The target is a substitution energy of 2.48 eV, within 0.20 eV, among 10 nitrogen-doped crystals. We evaluate the candidates singly with PBEsol in the unnamed code.

Earlier calculations give the change in volume per atom of each candidate, as the table lists.

| candidate | crystal structure | defect | change in volume (%) |
|---|---|---|---|
| Mg2CdO3 | P-3m1 | N-doped, cell of 24 atoms | 0.68 |
| RuO2 | Pa-3 | N-doped, cell of 48 atoms | 0.10 |
| ZnSe2O5 | Pbcn | N-doped, cell of 32 atoms | 0.16 |
| WPbO4 | I4_1/a | N-doped, cell of 24 atoms | -1.78 |
| AlGa7As8 | Pm | N-doped, cell of 32 atoms | -4.03 |
| La2MgHfO6 | P2_1/c | N-doped, cell of 40 atoms | 0.39 |
| NbWSi2C4 | P3m1 | N-doped, cell of 32 atoms | -0.58 |
| MgZn3O4 | P3m1 | N-doped, cell of 32 atoms | 0.10 |
| K6Si2O7 | P2_1/c | N-doped, cell of 30 atoms | 0.96 |
| La3GaO | Pm-3m | N-doped, cell of 35 atoms | 0.49 |

The choice follows a trend in earlier results for nitrogen-doped crystals: a larger change in volume per atom usually comes with a higher substitution energy.

For N-doped ZnSe2O5, the first candidate, we obtain a substitution energy of 4.04 eV.

Too high. The next candidate, N-doped NbWSi2C4, has a smaller change in volume per atom (-0.58 %) and yields -1.75 eV.

Since the value lies below the target, we choose a larger change in volume per atom and calculate N-doped RuO2 (0.10 %), which gives 2.52 eV.

This crystal meets 2.48 eV, and the search concludes.